Young's modulus of crystals of the NiAs type: screening for a target value

One candidate at a time, r2SCAN calculations in the unnamed code are used to find which of 13 crystals of the NiAs type reaches a Young's modulus of 47.7 GPa, to within 10.0 GPa.

From earlier calculations, the mean nearest-neighbour distance is available for every candidate. These values are tabulated below.

```json
[
  {"candidate": "PdSb", "mean nearest-neighbour distance (Å)": 2.760},
  {"candidate": "ZrN", "mean nearest-neighbour distance (Å)": 2.294},
  {"candidate": "AuSi", "mean nearest-neighbour distance (Å)": 2.629},
  {"candidate": "AlRu", "mean nearest-neighbour distance (Å)": 2.551},
  {"candidate": "PtPb", "mean nearest-neighbour distance (Å)": 2.804},
  {"candidate": "MoC", "mean nearest-neighbour distance (Å)": 2.203},
  {"candidate": "NbC", "mean nearest-neighbour distance (Å)": 2.240},
  {"candidate": "TiAl", "mean nearest-neighbour distance (Å)": 2.843},
  {"candidate": "InSn", "mean nearest-neighbour distance (Å)": 3.082},
  {"candidate": "AuSn", "mean nearest-neighbour distance (Å)": 2.838},
  {"candidate": "PdPb", "mean nearest-neighbour distance (Å)": 2.809},
  {"candidate": "SiSn", "mean nearest-neighbour distance (Å)": 2.828},
  {"candidate": "AuPb", "mean nearest-neighbour distance (Å)": 2.910}
]
```

Earlier results for crystals of the NiAs type show that those with a larger mean nearest-neighbour distance mostly have a lower Young's modulus. This trend, which holds for crystals of the NiAs type, was used to guide the choice. For PdPb, taken first, the Young's modulus is found to be 65.0 GPa. The value exceeds the target. A larger mean nearest-neighbour distance is chosen, that of AuSn (2.838 Å), giving 63.0 GPa. Too high. Next is TiAl, whose mean nearest-neighbour distance is larger (2.843 Å). Result: 138.0 GPa. Departure from the rule of thumb at TiAl: the result moved away from the target. More than the mean nearest-neighbour distance is involved. The search is continued. Since the result is too high, AuPb follows, its mean nearest-neighbour distance being larger at 2.910 Å. It gives 45.5 GPa. This matches the target within the tolerance, and the search ends with this crystal.